Using PBE0 in VASP, the minimum direct gap was computed candidate by candidate to find, among 16 crystals of space group Cm, one at 3.409 eV within 0.100 eV. Structural relaxation had been performed beforehand with PBEsol.

The mean atomic mass, already known for every candidate, is listed in the following table.

```
candidate    mean atomic mass (u)
BaSrTi2O6                      42
Ga7SbAs2P4                     63
Al6SbAsP4                      40
Ga6SbAsP4                      62
GaAlP2                         40
MgZnCd2S4                      55
Zn4TeS3                        61
In7SbAs2P4                     86
ScAl4GaN6                      26
Ba2SrTi3O9                     43
MgZnO2                         30
AlIn2AsP2                      66
Bi3SbTe3Se3                   137
GaInB2N4                       33
Al7SbAs2P4                     42
ScGaB2N4                       24
```

Among crystals of space group Cm, a higher mean atomic mass had mostly gone with a smaller minimum direct gap in earlier results, and this was used to select the next candidate.

1. The calculation for Ga7SbAs2P4, the first candidate, yielded 2.246 eV.
2. This result was too low, so a crystal with a lower mean atomic mass was taken next: GaAlP2, with 40 u, gave 3.347 eV.

This value fell within the tolerance, so the crystal was accepted and the search was concluded.